### Finding the right biaxial strain in the (11-20) plane for a chosen Fermi velocity in TaNbN2 (P-6m2)

We look for the biaxial strain in the (11-20) plane that gives TaNbN2 (P-6m2) a Fermi velocity of 4.090 ×10⁵ m/s, within 0.020 ×10⁵ m/s. Each run is a PBE calculation in FLEUR MaX-R8.1. Runs were possible at a fixed set of settings only. These were 0, +1, +2 and +3 %.

At 0 %, the calculation gives 4.309 ×10⁵ m/s. A value that is too high at an end of the range leaves just one direction to go. So the search moves to +1 %. This run gives 4.101 ×10⁵ m/s. This is close enough to the target of 4.090 ×10⁵ m/s. The search stops after two runs.